We search for the share of Sr replaced by Ba that brings the lattice parameter a of Sr3CdFe2O6 (C2/m) to 9.13 Å. The tolerance is 0.05 Å. All runs use SevenNet-l3i5 in SevenNet. Runs are possible only at 0, 33.3, 66.7 and 100 %.

First run: at 66.7 %, the value is 9.43 Å. The value is too high. With one point the direction is unclear. At 100 %, the second run gives 9.58 Å. Drawing a straight line through the last two results gives about 0 %. The nearest setting we can use is 0 %. There the value is 9.00 Å. By a linear estimate, the target lies at about 22 %. The next run is at 33.3 %, the nearest available setting. It yields 9.24 Å. The search ends without a match. Settings 0 % and 33.3 % are neighbours, and 9.13 Å falls between their results. Neither lies within the tolerance. Closest is 33.3 %, which gives 9.24 Å. Interpolating between the two results gives about 18 %.

The table gives each run in the sequence in which it was done.

| share replaced (%) | a (Å) |
|---|---|
| 66.7 | 9.43 |
| 100 | 9.58 |
| 0 | 9.00 |
| 33.3 | 9.24 |